Question: which of 9 crystals of space group Fm-3m that contain chlorine reaches a formation energy of -2.40 eV/atom, to within 0.04 eV/atom? Candidates are run one after another with RPBE in SIESTA. The mean nearest-neighbour distance of every candidate is already known from earlier calculations:

| candidate | mean nearest-neighbour distance (Å) |
|---|---|
| Cs2LaAgCl6 | 3.04 |
| TiNbCl6 | 2.43 |
| Cs2LiLaCl6 | 2.95 |
| Cs2NaLaCl6 | 3.05 |
| HfNbCl6 | 2.47 |
| Cs2LaTlCl6 | 3.11 |
| Cs2CdHgCl6 | 2.92 |
| ZrNbCl6 | 2.47 |
| Rb2PtCl6 | 2.66 |

The choice is guided by earlier results for crystals of space group Fm-3m that contain chlorine, where the formation energy is mostly lower when the mean nearest-neighbour distance is larger. The first candidate is TiNbCl6, with a formation energy of -1.37 eV/atom. Since that is too high, we pick Cs2NaLaCl6, whose mean nearest-neighbour distance is larger at 3.05 Å. Its result is -2.41 eV/atom. This is the crystal the search was after, found after two runs.